### The mean nearest-neighbour distance of AlInO3 (R3m) as a function of biaxial strain in the (0001) plane

Calculations with PBEsol in VASP serve to find the biaxial strain in the (0001) plane that brings the mean nearest-neighbour distance of AlInO3 (R3m) to 1.9314 Å, to within 0.0006 Å. Calculations are available only at -1.5, -1, -0.5 and 0 %, so the answer must be chosen from these settings.

In the first run, at 0 %, the value obtained is 1.9390 Å. It is known that stretching a crystal usually moves its atoms apart. The present value is too high, so the search moves to −1 % and obtains 1.9333 Å. A straight line through the two latest results gives about −1.33 % for the target. The nearest available setting, −1.5 %, yields 1.9304 Å. No available setting meets the target. The results for −1.5 % and −1 %, which are neighbouring settings, bracket 1.9314 Å, but neither lies within the tolerance. The closer is −1.5 %, with 1.9304 Å, and a straight line between the two results reaches 1.9314 Å at about −1.33 %.